Here is how I found the pressure at which SiHCl2 (P2_1/c) has a minimum direct gap of 4.125 eV, to within 0.010 eV. All runs were done with LDA (VWN) in FLEUR. Before these calculations, the structures were relaxed with r2SCAN+rVV10. Bear in mind that the calculations can be set up at 0, 2, 4 and 6 GPa and at no other settings.

The first setting was 0 GPa, with a result of 4.298 eV. Because the run at the end of the range already gave too high a value, the remaining candidates all lay on one side of it. Of those, 4 GPa was next, and it gave 4.130 eV. Since this lies within the tolerance, the search was complete after two runs.